Finding the strain along [11-20] under uniaxial stress at which ZnCdTeSe (P3m1) reaches a given volume per atom

The task is to determine at which strain along [11-20] under uniaxial stress the volume per atom of ZnCdTeSe (P3m1) comes to 28.07 Å³ within 0.02 Å³. Each run is a Stillinger-Weber calculation in LAMMPS 22 Jul 2025. In this exercise the calculations can be carried out only at the settings -0.8, 0, +0.8 and +1.6 %, so the answer must be chosen from among these values.

We begin at +1.6 % and obtain 28.27 Å³. At this stage the value is too high. It is known that stretching a crystal usually gives it more volume, and so the setting +0.8 % should bring the value closer to the target. The run gives 28.17 Å³. Drawing a straight line through the last two results, we expect the target near 0.00 %. We therefore run at 0 %, the closest setting available, and obtain 28.07 Å³. Since this is close enough to the target of 28.07 Å³, no further runs are needed.